**Determination of the biaxial strain in the (100) plane at which SrCaTiSnO6 (I-4) attains a prescribed volume per atom**

For SrCaTiSnO6 (I-4), the biaxial strain in the (100) plane is sought at which the volume per atom amounts to 12.39 Å³, with a tolerance of 0.01 Å³. Calculations with PET-OMat-S in UPET serve to find it. The settings open to calculation are restricted to -1.5, -1, -0.5 and 0 %.

The starting point is 0 %, for which 12.61 Å³ is found.

The value obtained so far is too high. Since stretching a crystal usually gives it more volume, the next run is made at -0.5 %, which gives 12.54 Å³.

A straight line drawn through the last two points meets the target at about -1.57 %. The next run is carried out at the nearest available setting, -1.5 %, with the result 12.39 Å³.

The tolerance is thereby met, and no further runs are needed.